Here it is shown how one of 13 crystals of space group P4/mmm can be found with a density within 0.2 g/cm³ of 14.6 g/cm³. Each calculation is made with PET-OMat-S in UPET and covers a single candidate. Each candidate has a known mean atomic mass, and these values are listed in the following table.

| candidate | mean atomic mass (u) |
|---|---|
| Fe7Ni | 56 |
| HfGeN2 | 70 |
| TaAl6W | 66 |
| CuW | 124 |
| FeRu | 78 |
| NiPd | 83 |
| LaFeSO2 | 52 |
| La2ScAlO6 | 45 |
| Al5Fe3 | 38 |
| NaInO | 51 |
| Fe2Co5Ni2Si | 55 |
| Al4Ni2AgRh | 55 |
| Al7InN8 | 26 |

The choice of candidates can be guided by earlier results for crystals of space group P4/mmm. In those, the density was mostly higher when the mean atomic mass was higher.

To begin with, the density of FeRu is calculated. It is 10.7 g/cm³.

The result lies below the target. For this reason CuW is taken next, as its mean atomic mass is higher (124 u). A value of 14.6 g/cm³ is obtained.

The target, 14.6 g/cm³, is met within the tolerance, so the search ends with this crystal after two runs.